The task is to find the pressure at which ScB5N6 (R32) has a lattice parameter c of 18.69 Å, to within 0.03 Å. I use PET-MAD-S 1.6+D3(BJ) in UPET for the runs. Only the following settings can be used for a run: 0, 0.5, 1 and 1.5 GPa.

Starting at 1.5 GPa, I get 18.34 Å.
At this point the result was too low. It is known that pressure usually shortens the lattice parameters, so the next run used 0.5 GPa and gave 18.70 Å.
The search is complete after two runs, as the result falls within the tolerance.